# Reaching a chosen pressure in I (bcc) by adjusting volume per atom

We want to find the volume per atom at which I (bcc) attains a pressure of 1.6 GPa, to within 0.5 GPa. This is done with a series of calculations using r2SCAN in the unnamed plane-wave code. In answering it, we can draw only on calculations at 32.106, 33.566, 35.861, 36.484, 37.946, 39.405, 40.863 and 49.996 Å³, the settings at which runs are possible.

A first calculation at 40.863 Å³ returns -2.2 GPa.

The result up to this point is too low. It is known that a smaller volume means a higher pressure, so the setting has to be shifted accordingly, and with 36.484 Å³ the calculation gives -0.2 GPa.

Drawing a straight line through the two latest results, we expect the target near 32.54 Å³. We therefore run at 32.106 Å³, the closest setting available, and obtain 4.3 GPa.

A linear estimate from the last two runs places the target at roughly 34.73 Å³, so the next run is at the nearest available setting, 35.861 Å³. It gives 0.0 GPa.

If the last two results are joined by a straight line, the target falls at about 34.46 Å³. The closest setting on offer is 33.566 Å³, which gives 2.4 GPa.

Between the neighbouring settings 33.566 Å³ and 35.861 Å³ the result passes the target of 1.6 GPa, but neither of them lands within the tolerance. The search therefore stops here, with 33.566 Å³ as the closest setting at 2.4 GPa. Drawing a straight line between the two results, one would expect to hit the target at about 34.33 Å³.